Among 12 crystals that contain barium, one with a minimum direct gap within 0.1 eV of 1.2 eV is sought. Calculations with PBEsol in GPAW are run for one candidate at a time. The table below lists the volume per atom of each candidate, taken from earlier calculations.

```
candidate   structure  volume per atom (Å³)
Ba2ZnN2        I4/mmm                  22.0
BaCaMg4Bi4       P2/m                  31.6
BaAlGeH          P3m1                  20.8
BaSrZr2O6       Fm-3m                  14.3
BaCdBiF        P4/nmm                  26.0
Ba3ZrTi2O9       Cmmm                  13.3
BaCdAsF        P4/nmm                  22.7
Ba2BiSbO6        C2/m                  15.6
BaSnF4           R-3m                  17.8
BaSrAs4O12       P2/m                  13.2
Ba2TaBiSe6      Fm-3m                  29.7
BaCd2P2         P-3m1                  24.8
```

The choice of candidates follows a pattern seen in earlier results for crystals that contain barium: a larger volume per atom mostly comes with a smaller minimum direct gap.

The first candidate is BaSnF4, and its minimum direct gap comes out as 3.8 eV. With the result too high, BaCaMg4Bi4 follows, having a larger volume per atom of 31.6 Å³. It gives 0.4 eV. The last two results, joined by a straight line, point to a volume per atom near 28.4 Å³. Next is Ba2TaBiSe6, whose volume per atom of 29.7 Å³ is the closest remaining. The result is 0.5 eV. Since the value is below the target, a candidate with a smaller volume per atom is chosen: BaCdBiF, at 26.0 Å³. Its result is 0.2 eV. The result for BaCdBiF moved away from the target, against the rule of thumb, so volume per atom is not all that counts. The search goes on. Since the value is below the target, a candidate with a smaller volume per atom is chosen: BaAlGeH, at 20.8 Å³. Its result is 1.2 eV. That makes it the crystal sought, and the search stops after five runs.